Screening of crystals of three elements for a target transverse speed of sound

The question was which of 8 crystals of three elements would reach a transverse speed of sound of 3.71 km/s, to within 0.07 km/s. To answer it, the transverse speed of sound was calculated for one candidate after another with MACE-MPA-0, using MACE.

Before the search, the volume per atom of each candidate was collected from earlier calculations:

| candidate | volume per atom (Å³) |
|---|---|
| FeMoB (P-62m) | 10.248 |
| Hf2MoN3 (I4/mmm) | 11.331 |
| InCuO2 (P6_3/mmc) | 14.398 |
| ZrTi5N6 (C2/m) | 10.052 |
| AlIn3N4 (P-43m) | 14.504 |
| NiCu3O4 (Fmmm) | 11.041 |
| CeZnCu (Imm2) | 19.775 |
| Hf2SiN4 (spinel) | 11.550 |

Since earlier results for crystals of three elements mostly paired a larger volume per atom with a lower transverse speed of sound, this was used to decide which candidate to try. I started with Hf2MoN3, which gave 3.02 km/s. Since the result was below the target, I moved to a smaller volume per atom and took ZrTi5N6 (10.052 Å³). This gave 5.01 km/s. The last two results, joined by a straight line, pointed to a volume per atom of about 10.888 Å³. The next candidate was therefore NiCu3O4, with 11.041 Å³, and it gave 2.31 km/s. A linear estimate from the last two results placed the target at a volume per atom of about 10.528 Å³. The nearest candidate left was FeMoB (10.248 Å³), which gave 3.74 km/s. This was the crystal that was being looked for, so the search ended.